## A survey of crystals of two elements for a prescribed maximum zone-centre phonon frequency without LO shift

Among 11 crystals of two elements, a crystal is sought with a maximum zone-centre phonon frequency without LO shift of 170.8 cm⁻¹, within a tolerance of 8.0 cm⁻¹. The maximum zone-centre phonon frequency without LO shift of each candidate is calculated in turn with HSE06, using the unnamed plane-wave code.

The following table lists the candidates together with their known mean atomic mass.

```
candidate,structure,mean atomic mass (u)
Pt7Sn,Fm-3m,185.53
Al3Co,P6_3/mmc,34.97
RhSn,NiAs type,110.81
NiMo,Pmma,77.32
NbAu2,P6/mmm,162.28
Si3Sb4,P6_3/m,81.61
TaGe,rock salt,126.79
TaAl3,I4/mmm,65.47
In2Ir,I4/mcm,140.62
Pt4Mo,I4/m,175.25
Ti5Ir3,P4/mmm,102.00
```

Previous results for crystals of two elements indicate that the maximum zone-centre phonon frequency without LO shift is mostly lower where the mean atomic mass is higher. This relation informs the selection.

The first calculation, for RhSn, gives a maximum zone-centre phonon frequency without LO shift of 213.3 cm⁻¹. Since the value exceeds the target, the next candidate should have a higher mean atomic mass. The choice falls on In2Ir (140.62 u), which gives 207.9 cm⁻¹. The result lies above the target. A candidate with a higher mean atomic mass is therefore selected, namely NbAu2, at 162.28 u, and its calculation yields 170.5 cm⁻¹. The search thus concludes with NbAu2, whose value of 170.5 cm⁻¹ meets the target.